The goal is a density of 8.4 g/cm³, within 0.2 g/cm³, among 11 crystals that contain oxygen. We calculate candidates one by one with PBE in SIESTA. The known mean atomic mass of every candidate appears in the following table.

| candidate | structure | mean atomic mass (u) |
|---|---|---|
| W2MoS6O3 | Cmmm | 59 |
| GaBO3 | R-3c | 26 |
| RbNbO3 | P4mm | 45 |
| MgZn2In2O6 | R3m | 44 |
| Hg3PClO4 | P2_13 | 81 |
| YNbO4 | P2/c | 41 |
| SrLa2Cu2O6 | I4/mmm | 54 |
| ZrWO5 | Pmn2_1 | 51 |
| TaNbAg2O6 | R-3 | 59 |
| CdIrO3 | Cmcm | 71 |
| Li2MoO4 | spinel | 25 |

Among crystals that contain oxygen, a higher mean atomic mass mostly goes with a higher density, according to earlier results. This guides which candidate we try. For ZrWO5, the first candidate, we get 5.7 g/cm³. We need a higher result, so we take Hg3PClO4, with a higher mean atomic mass of 81 u. The calculation gives 8.5 g/cm³. So this crystal is the one we look for, found after two runs.